The search covers 11 crystals of space group Pm-3m, with a mean nearest-neighbour distance of 2.538 Å, within 0.040 Å, as the aim. One candidate at a time is calculated with PBE in VASP 6.6.1. The table gives the known mean atomic mass of each candidate.

| candidate | mean atomic mass (u) |
|---|---|
| ZnCd3N | 83.3 |
| CoNi3W8 | 142.1 |
| Fe14CoPd | 59.2 |
| SnPb3Te4 | 156.3 |
| Y4PS3 | 60.3 |
| GaBi3Br3 | 133.8 |
| CeZr3O8 | 45.1 |
| AlCo3C | 43.2 |
| Cr3PtN | 73.0 |
| Gd3SnC | 120.5 |
| Si | 28.1 |

For crystals of space group Pm-3m, earlier results show that a higher mean atomic mass mostly goes with a larger mean nearest-neighbour distance, and this guides the choice. Starting with AlCo3C, the result is 2.013 Å. The result is too low, which points to a higher mean atomic mass. The next candidate is therefore Gd3SnC, with a mean atomic mass of 120.5 u, and it gives 2.679 Å. Since the result lies above the target, the next candidate should have a lower mean atomic mass. The choice is ZnCd3N (83.3 u), giving 2.510 Å. With this value inside the tolerance, the search is complete after three runs.